The mean nearest-neighbour distance of Ca2MnFeSi2 (P-4m2) is to be brought to 2.569 Å, within 0.001 Å, by a suitable choice of shear strain between [001] and [100]. The calculations use SevenNet-0 in SevenNet. Calculations can be run only at the settings 0, +2.25, +4.5 and +6.75 %, so the answer has to be taken from among these values.

The search starts at 0 %, with a result of 2.576 Å. The search began at the edge of the available settings, where the result came out too high. This leaves one direction open, and the run with +4.5 % gives 2.563 Å.

A linear estimate from the last two results places the target near +2.4 %, so the next run is at +2.25 %, the closest setting. It gives 2.569 Å. This is within the tolerance of the target, so the search ends after three runs.